# Tuning the band gap of GaP (zinc blende) by share of P replaced by Sb

Task: find the share of P replaced by Sb at which the band gap of GaP (zinc blende) reaches 2.4 eV, within 0.1 eV. Calculations with evGW@r2SCAN in VASP 6.6.1 answer this. Structures come from an earlier relaxation with HSE06. Runs are possible only at 0, 25, 50 and 100 %.

At 50 %, the first result is 1.0 eV. Below target. A second run at 25 % is needed to see the direction, and it gives 1.3 eV. Right direction, too short a step. Moving on to 0 % gives 2.4 eV. Close enough to 2.4 eV. The search stops after three runs.